## Finding among crystals of space group Cm a crystal with a target maximum zone-centre phonon frequency without LO shift

We searched among 14 crystals of space group Cm for one with a maximum zone-centre phonon frequency without LO shift of 312.12 cm⁻¹, within 20.00 cm⁻¹, calculating the maximum zone-centre phonon frequency without LO shift of one candidate at a time with PET-MAD-S 1.6 in UPET.

The table below listed the candidates with their mean atomic mass, which was known before the search began.

```
candidate     mean atomic mass (u)
AlB3Sb2N2                     41.4
VW2CN2                        76.4
Na2HgSiTeSe3                  79.9
Si9Ge5                        44.0
AlIn4P5                       64.1
ZrSi3Ge4                      58.2
AlGa2InSb4                    96.0
WMoSbP3                       82.4
Si5GeC2                       29.6
Zn2Cd3Se2S3                   72.2
Si5Pb3                        95.3
Ga7Sb3P4                      69.8
AlInBAs3                      62.9
GeSnBi2Te5                   138.6
```

Earlier data on crystals of space group Cm showed a higher mean atomic mass mostly paired with a lower maximum zone-centre phonon frequency without LO shift. The next candidate was chosen with this in mind.

For the first candidate, Si5Pb3, the calculation gave 488.85 cm⁻¹.

Being too high, the result led to the choice of AlGa2InSb4, a crystal with a higher mean atomic mass of 96.0 u, which yielded 310.04 cm⁻¹.

With the value inside the tolerance around the target of 312.12 cm⁻¹, this crystal was the answer, found after two runs.